**Selecting from crystals of space group I-4m2 that contain sulfur by mean nearest-neighbour distance**

One candidate at a time, the mean nearest-neighbour distance of 9 crystals of space group I-4m2 that contain sulfur is calculated with PBE+D3(BJ) in CP2K 2026.2 until one lies within 0.010 Å of 2.651 Å. Already known for all candidates, the mean atomic mass is listed below.

```
candidate   mean atomic mass (u)
In2CuPS2                   64.71
Zn2CdS3                    56.56
Cd3SeS2                    80.05
Hg3SeS2                   124.14
Zn3SeS2                    56.54
Mg5TeSe2S2                 47.12
Zn5TeSe2S2                 67.66
Cd5TeSe2S2                 91.17
Hg5TeSe2S2                135.26
```

For crystals of space group I-4m2 that contain sulfur, earlier results point to a link: a higher mean atomic mass usually comes with a larger mean nearest-neighbour distance. The search uses this as a guide.

1. First in line is Zn5TeSe2S2, whose mean nearest-neighbour distance is 2.426 Å.
2. Too low. Next comes Hg3SeS2, whose mean atomic mass is higher, at 124.14 u, and its result is 2.594 Å.
3. With the result too low, Hg5TeSe2S2 is chosen for its higher mean atomic mass of 135.26 u. It yields 2.652 Å.

With this result, the crystal sought has been found.